At which share of Se replaced by S does the mean nearest-neighbour distance of WMoSe4 (P-6m2) reach 2.5336 Å, within 0.0060 Å? PBE+D3(BJ) calculations in VASP answer this. Calculations are available only at 0, 25, 50, 75 and 100 %.

Starting at 25 %, the run gives 2.4908 Å. Too low so far. A second run at 50 % fixes the direction and gives 2.4480 Å. A linear estimate through the last two points gives about 0 %, so the next run is at 0 %. It yields 2.5319 Å. This value is close enough to 2.5336 Å, so no further runs are needed. Total: three runs.

The table that follows lists each run described above, in order.

```
share replaced (%),mean nearest-neighbour distance (Å)
25,2.4908
50,2.4480
0,2.5319
```